The question here is at which strain along [1-100] under uniaxial stress the volume per atom of InSb (wurtzite) reaches 36.46 Å³, within 0.01 Å³, and we answer it with SevenNet-0 calculations in SevenNet 0.13.0. The calculations can only be carried out at -0.8, 0, +0.8 and +1.6 %, so the answer has to come from among these settings.

At 0 %, the first calculation yields 36.55 Å³. Our current value is too high. Physics points the way here: stretching a crystal usually gives it more volume. Following that, we moved to −0.8 % and obtained 36.46 Å³. The result is within the tolerance, which completes the search after two runs.